**Selecting among crystals of three elements by their effective electron masses**

Using SIESTA at the optB88-vdW level, I search 16 crystals of three elements for an effective electron mass of 0.62 mₑ, with a tolerance of 0.02 mₑ, calculating one candidate at a time. All structures were relaxed with PBE prior to the calculations reported here.

Earlier calculations give the band gap for each candidate, as summarised below.

```
candidate,band gap (eV)
ScIn5N6 (Pmm2),0.31
GeSeS (Cc),1.72
HfSiC2 (P3m1),0.91
Sc3InO6 (R3),3.82
GaAlP2 (P3m1),1.59
SiGe3O8 (P2/m),1.60
ZnCd4Te5 (Imm2),0.57
LiGaS2 (I-42d),2.82
AlIn5P6 (Pm),0.83
PbZrO3 (cubic perovskite),2.31
Ti3Bi4O12 (C2/m),1.74
Nb3Al3N8 (R-3m),0.81
Al3P3N8 (R-3m),0.59
Si2TeS3 (C2),2.20
AlInP2 (P3m1),1.19
CuAgBr2 (P3m1),0.67
```

I guide the selection by a trend seen in earlier results for crystals of three elements: a larger band gap mostly comes with a larger effective electron mass. I begin with LiGaS2 and find an effective electron mass of 0.34 mₑ. Since the value is too low, the next candidate should have a larger band gap. I take Sc3InO6 (3.82 eV), which yields 0.61 mₑ. This crystal is the one sought, as its value is close enough to 0.62 mₑ to meet the tolerance.